We search for the share of In replaced by Al that brings the lattice parameter b of In4AsP3 (Amm2) to 8.1519 Å ± 0.0300 Å, using MACE-MPA-0 in MACE. The accessible settings are limited to 0, 25, 50, 75 and 100 %.

The search begins at 75 %, with a result of 8.0247 Å. This is too low, and one run does not show which way to go. A second run at 50 % gives 8.1534 Å. With the result this close to 8.1519 Å, within the tolerance, no further runs are needed. The search took two runs. Interpolation between the runs puts the exact value of 8.1519 Å at about 50.3 %.